The aim is to find the share of Cl replaced by I at which LiCl (rock salt) has a mean nearest-neighbour distance of 2.548 Å, within 0.020 Å. The runs were made with PBEsol in SIESTA 5.4.2. The choice is limited to 0, 25, 50, 75 and 100 %, since these are the only settings at which runs can be made.

The result of the first run, at 100 %, is 2.968 Å.

The search began at the edge of the available settings, where the result came out too high. This leaves one direction open, and the run with 75 % gives 2.890 Å.

The last step went the right way but not far enough, so the next run is at 25 %, further on. It gives 2.685 Å.

Moving on in the same direction, the next run at 0 % gives 2.544 Å.

This meets the target of 2.548 Å within the tolerance, and no further runs are needed.

By interpolation between the runs, the setting for exactly 2.548 Å is about 0.7 %.